With r2SCAN in the unnamed code, the transverse speed of sound of 12 crystals that contain nickel is calculated in turn to find one within 0.060 km/s of 3.160 km/s.

The table lists the known mean atomic mass of every candidate.

```
candidate,structure,mean atomic mass (u)
Ta8Ni3Pt,P422,152
AlNi2AgTe4,I-42m,95
MnInNiRh,Pmmm,83
TaAlCoNi,P4mm,81
TiNiSi,half-Heusler,45
Ti6CoNi2W3,Cmmm,85
SrVNiAs2,I-4m2,69
Cd3Ni,Cu3Au type,99
NiCu,P4/mmm,61
SrNiF6,R-3m,33
LiNi8,I4/mmm,53
NiAgIr2,P4/mmm,138
```

Among crystals that contain nickel, a higher mean atomic mass mostly goes with lower values of transverse speed of sound, according to earlier results. The search uses this.

The first candidate is Ti6CoNi2W3, with a transverse speed of sound of 2.507 km/s. Too low. Moving to a lower mean atomic mass, the next candidate is LiNi8 (53 u), which yields 3.288 km/s. Through the last two results, a straight line meets the target near a mean atomic mass of 58 u. NiCu, with 61 u, is closest of those left and gives 2.725 km/s. Of all three runs, the one closest to the goal was that of LiNi8, at 3.288 km/s. By the results so far and the guiding rule, the crystal sought should have a mean atomic mass between 53 u and 61 u, yet no candidate still untried lies there, and the search ends.